Adjusting the pressure to set the lattice parameter c of Ge2Pb5C3 (R3m)

Calculations at the PBE level in SIESTA were used to locate the pressure at which Ge2Pb5C3 (R3m) attains a lattice parameter c of 58.566 Å, to within 0.030 Å. Runs can be carried out only at 0, 1, 2 and 3 GPa, with no intermediate settings.

The first run, at 0 GPa, gives 58.845 Å.

It is known that pressure usually shortens the lattice parameters. As the value reached so far is too high, the search moves to the side this points to, where 2 GPa gives 58.480 Å.

Since the target falls between the values at 0 GPa and 2 GPa, we chose 1 GPa, which lies in between, and obtained 58.577 Å.

The result lies close enough to 58.566 Å to fall within the tolerance, and no further runs are needed.